### The search for a given minimum direct gap among crystals that contain nitrogen

Calculations with PBE+D3(BJ) in VASP are used to find, among 12 crystals that contain nitrogen, a crystal with a minimum direct gap of 1.703 eV, within 0.100 eV. The candidates are treated one at a time. The volume per atom of each candidate is known from earlier calculations and is listed in the following table.

| candidate | structure | volume per atom (Å³) |
|---|---|---|
| Sc2AlB3N6 | P-6 | 11.947 |
| InB6N7 | Fmm2 | 9.887 |
| Si3Ge3N8 | R-3m | 9.210 |
| LuAgNF | R3m | 14.950 |
| NaH2N | P4_2/ncm | 9.209 |
| Al2InBN4 | Amm2 | 14.172 |
| GaB3PN3 | Pmm2 | 11.813 |
| B4AsN3 | Imm2 | 10.870 |
| Zr2BrN2Cl | Pmm2 | 20.477 |
| AlB3N4 | P-43m | 6.957 |
| ZrHf3N4Cl4 | Cm | 16.926 |
| BN | zinc blende | 5.869 |

Among crystals that contain nitrogen, a larger volume per atom has generally been found to accompany a smaller minimum direct gap in earlier results. The selection of candidates is guided accordingly.

1. Starting with InB6N7, the calculated minimum direct gap is 3.392 eV.
2. Since the result exceeds the target, the next candidate is chosen with a larger volume per atom. This is Sc2AlB3N6, with a volume per atom of 11.947 Å³, and its calculation yields 1.750 eV.

The result matches the target of 1.703 eV within the tolerance, so this crystal is identified as the one sought.